### Selection by lattice thermal conductivity at 300 K from crystals of space group I-4m2

This section searches 9 crystals of space group I-4m2 for a lattice thermal conductivity at 300 K of 12.8 W/(m K) ± 1.0 W/(m K). Calculations use PET-OMat-S in UPET 0.3.1, one candidate at a time. Table: Debye temperature per candidate, from earlier calculations.

```
candidate,elastic Debye temperature (K)
GaIn2As3,251.2
GaIn2Bi3,147.3
ZnCd2Te2Se,178.7
GaIn2Sb3,194.2
AlGa2AsP2,402.9
Ga2InP3,360.9
Al2InP2N,433.1
In3AsP2,268.9
GaIn2P3,322.7
```

The choice of the next candidate follows a trend seen in earlier results for crystals of space group I-4m2: a higher Debye temperature mostly comes with a higher lattice thermal conductivity at 300 K.

The first candidate is GaIn2P3. Its lattice thermal conductivity at 300 K is 38.9 W/(m K). Above target. A candidate with a lower Debye temperature is taken: GaIn2Bi3, Debye temperature = 147.3 K, giving 4.2 W/(m K). Linear estimate from the last two results: Debye temperature ≈ 190.8 K. Nearest remaining candidate: GaIn2Sb3 (194.2 K), result 8.0 W/(m K). A straight line through the last two results puts the target at a Debye temperature of about 253.4 K. Of the candidates left, GaIn2As3 comes nearest, at 251.2 K, and it gives 13.3 W/(m K). Search complete: this crystal meets 12.8 W/(m K).